You wanted to know what pressure brings the volume per atom of AlAs (zinc blende) to 22.591 Å³, give or take 0.050 Å³. I ran PET-OMat-S calculations in UPET 0.3.1 to find out. Bear in mind that the only settings available for runs are 0, 1, 2 and 3 GPa.

At 0 GPa, the starting point, the result was 23.555 Å³. So far the value had come out too high. As pressure lowers the volume per atom, the sensible next step was 1 GPa, and that run gave 23.219 Å³.

A linear estimate from the last two points puts the target at roughly 2.9 GPa, so the next run was at 3 GPa, the closest available setting, giving 22.614 Å³. That falls within the tolerance, so no further runs were needed.